We look for the biaxial strain in the (10-10) plane at which AuSn (NiAs type) has a volume per atom of 23.47 Å³, within 0.02 Å³, and run r2SCAN calculations in VASP to find it. We pick the answer from 0, +1, +2 and +3 %, because those are the only settings we can run.

We start at 0 % and get 23.04 Å³.

So far the result is too low. We know that stretching a crystal usually gives it more volume, so the next run uses +1 % and gives 23.13 Å³.

Since the last step helps but is too small, we go on to +3 % and obtain 23.47 Å³.

That is close enough to the target of 23.47 Å³, and the search ends.